The task is to find, among 12 crystals that contain gallium, one whose Fermi velocity is 3.01 ×10⁵ m/s to within 0.40 ×10⁵ m/s. Each candidate is calculated in turn with PBE in FLEUR MaX-R8.1. A relaxation with LDA preceded these calculations and provided the crystal structures. We already know the mean atomic mass of all candidates:

```
candidate,structure,mean atomic mass (u)
Ga2SbP,Cm,73
GaSi,CsCl type,49
GaSi,NiAs type,49
GaNiPd2,Pmm2,85
TiNbGa2,Pmmm,70
Ce3Ga,Cu3Au type,123
GaNiAs,half-Heusler,68
MnCrGa2,Heusler,62
GaSi,rock salt,49
GaSi,zinc blende,49
GaInAsN,P3m1,68
GaSi,I-4m2,49
```

Earlier calculations on crystals that contain gallium show that the Fermi velocity mostly decreases as the mean atomic mass increases. This rule, which we apply only to crystals that contain gallium, guides the choice. For the first candidate, GaInAsN, we obtain a Fermi velocity of 4.62 ×10⁵ m/s. The result is above the target. The next candidate should have a higher mean atomic mass, so we take Ga2SbP (73 u) and obtain 9.17 ×10⁵ m/s. The value for Ga2SbP is further from the target than before. This shows that the mean atomic mass alone does not fix the result, and the search continues. Since the value is too high, we look for a higher mean atomic mass. GaNiPd2, at 85 u, gives 2.81 ×10⁵ m/s. The result fits the target of 3.01 ×10⁵ m/s, so this is the crystal we wanted. In all, the search took three runs.